**Ti3TaCo12 (R-3m): setting the volume per atom by biaxial strain in the (0001) plane**

The question is which biaxial strain in the (0001) plane brings the volume per atom of Ti3TaCo12 (R-3m) to 11.059 Å³, within 0.040 Å³. Calculations with LDA in Quantum ESPRESSO 7.5 answer it. The set of possible settings is limited to -1.2, 0, +1.2 and +2.4 %.

The first run, at 0 %, gives 10.762 Å³. So far the result is too low. Since stretching a crystal usually gives it more volume, the next setting is +1.2 %. It gave 10.949 Å³. A straight line through the last two runs reaches the target near +1.9 %. The nearest available setting is +2.4 %. It gives 11.134 Å³. Settings +1.2 % and +2.4 % are neighbours. Their results enclose 11.059 Å³. Neither is within the tolerance. The nearest result belongs to +2.4 %: 11.134 Å³. A linear estimate gives about +1.9 %.